The aim is to locate the biaxial strain in the (0001) plane for which the minimum direct gap of HfSiC2 (P3m1) comes to 1.14 eV within 0.03 eV, using PBEsol in Quantum ESPRESSO. The choice is restricted to -1.6, -0.8, 0, +0.8 and +1.6 %, since those are the only settings at which runs can be made.

The first run, at 0 %, gives 1.34 eV.
That is higher than wanted. To find out in which direction to move, a second run was done at +1.6 %, with the result 1.65 eV.
From a straight line through the last two runs, the target should be met at around -1.03 %. The closest setting is -0.8 %, and it gives 1.16 eV.
That is within the tolerance of the target, so the search stops here.

The table below lists every run from the steps above, in the order they were carried out.

| strain (%) | minimum direct gap (eV) |
|---|---|
| 0 | 1.34 |
| 1.6 | 1.65 |
| -0.8 | 1.16 |